The question here is which of 8 crystals of space group Pnma has a minimum direct gap of 2.1 eV, within 0.2 eV. The minimum direct gap is calculated with PBE in ABINIT 10.8.3, one candidate at a time.

The table below lists the formation energy for each candidate, taken from earlier calculations.

| candidate | formation energy (eV/atom) |
|---|---|
| SrF2 | -3.888 |
| SnS | -0.454 |
| ReP3 | -0.352 |
| BaH2 | -0.514 |
| Na2S | -1.036 |
| TiO2 | -3.043 |
| CaF2 | -3.917 |
| CaH2 | -0.566 |

Among crystals of space group Pnma, a higher formation energy has mostly gone with a smaller minimum direct gap in earlier results. That helped decide which candidate to try.

Starting with SnS, the result was 1.1 eV. That is too low, so the next candidate has a lower formation energy: Na2S, with -1.036 eV/atom. It gave 2.1 eV. Since that is close enough to 2.1 eV, this crystal is the one the search was meant to find, and the search ends after two runs.